Among 8 crystals that contain calcium, the goal is a mean nearest-neighbour distance of 2.8983 Å, within 0.0200 Å. Candidates are calculated individually with PET-OMAD-S using UPET 0.3.1. Each candidate's mean atomic mass is known beforehand and shown below.

| candidate | structure | mean atomic mass (u) |
|---|---|---|
| CaZnSbF | P4/nmm | 61.6 |
| Ca2In2SbAs | Pm | 84.4 |
| CaHgSb | P-62m | 120.8 |
| BaCaPI | Pmm2 | 83.8 |
| Ca4CCl4 | I4/mmm | 34.9 |
| CaTi2PbO6 | P4/mmm | 43.9 |
| Ca6GaAu | C2/m | 63.4 |
| CaCl2 | fluorite | 37.0 |

Among crystals that contain calcium, the earlier results show a trend: a higher mean atomic mass mostly comes with a larger mean nearest-neighbour distance. This tells us where to look. For the first calculation I took CaHgSb. The result is 3.0460 Å. That is too high, so the next candidate should have a lower mean atomic mass: Ca2In2SbAs, with 84.4 u. It gives 2.8823 Å. This crystal matches the target within tolerance, which ends the search.